Which of 17 crystals of space group Cm that contain phosphorus reaches a band gap of 1.068 eV, to within 0.060 eV? Candidates are calculated in turn with HSE06@PBE in GPAW. Geometries come from a separate, earlier relaxation with PBE. Known values of mean atomic mass for the candidates are as follows.

```
candidate     mean atomic mass (u)
Al5BP6                        27.6
Al8SbP7                       34.7
AlGa4As4P                     63.7
AlIn4As2P3                    72.9
AlGa4Sb2As2P                  73.0
Al6AsP5                       32.6
AlGaIn3As2P3                  68.4
Al2Ga6As7P                    64.2
Ga6AsP5                       54.0
Ca2Be4As3P                    37.2
Tl6SbPO6                     105.4
Al2Ga2InAsP4                  50.7
In6AsP5                       76.6
Al8As5P3                      42.7
Al5Ga3As7P                    56.2
AlGa5P6                       46.8
Ga4SbAs4P                     73.1
```

The choice is guided by earlier results for crystals of space group Cm that contain phosphorus: in these, a higher mean atomic mass mostly comes with a smaller band gap.

AlGa4As4P comes first and gives 1.456 eV. With the result above the target, the search moves to a higher mean atomic mass and takes In6AsP5 (76.6 u), which gives 0.894 eV. A linear estimate from the last two results places the target near a mean atomic mass of 72.6 u. The closest remaining candidate is AlIn4As2P3 (72.9 u), which yields 1.046 eV. This is the crystal that matches 1.068 eV, found after three runs.